Finding the pressure that gives MgAlInO4 (R3m) a chosen band gap

We want the pressure at which MgAlInO4 (R3m) has a band gap of 2.720 eV, give or take 0.010 eV, and find it with PBEsol in VASP 6.6.1. Any answer must be taken from the settings that can actually be run, which are 0, 2, 4 and 6 GPa.

Starting at 0 GPa, the result is 2.567 eV. The first run used the setting at one end of the range, and its value came out too low. That leaves only the settings on one side, so 2 GPa is tried next. It gives 2.643 eV. On a straight line through the two most recent points, the target would be met at about 4.0 GPa. The closest available setting, 4 GPa, gives 2.716 eV. This meets the target of 2.720 eV within the tolerance, so no further runs are needed.